Finding a chosen maximum zone-centre phonon frequency without LO shift in one of the crystals that contain hafnium

Which of 15 crystals that contain hafnium has a maximum zone-centre phonon frequency without LO shift of 584.25 cm⁻¹, within 30.00 cm⁻¹? The maximum zone-centre phonon frequency without LO shift is calculated for one candidate at a time, with PBE in VASP 6.6.1. The following table gives the mean nearest-neighbour distance of each candidate. All values come from earlier calculations.

```
candidate	structure	mean nearest-neighbour distance (Å)
ZrHf4C5	I4/mmm	2.32
Hf3CN2	P-3m1	2.27
MgHfSi2O7	C2	1.72
ZrHf3O8	Immm	2.10
Hf2Cd	I4/mmm	3.07
HfTiO4	Cmmm	2.00
HfTiGe2O6	Fm-3m	2.13
HfO2	P2_1/c	2.08
Ca2ZrHfO6	R3m	2.10
Hf2TiC3	P-3m1	2.26
CsLaHf2O6	P4/mmm	2.24
SrMgHfTiO6	Pmmm	2.14
Hf2Ge2PI	P4mm	2.74
Zr2HfN3	Immm	2.27
HfSnO4	I4_1md	2.09
```

Among crystals that contain hafnium, a larger mean nearest-neighbour distance mostly goes with a lower maximum zone-centre phonon frequency without LO shift. This is known from earlier results. The search uses it to pick candidates.

First: HfTiO4. Result: 776.62 cm⁻¹. Too high. So the next pick has a larger mean nearest-neighbour distance. CsLaHf2O6, with 2.24 Å, gives 735.98 cm⁻¹. The result is above the target. ZrHf4C5 has a larger mean nearest-neighbour distance (2.32 Å) and is tried next. It gives 598.08 cm⁻¹. This is the crystal that was looked for. The search ends here.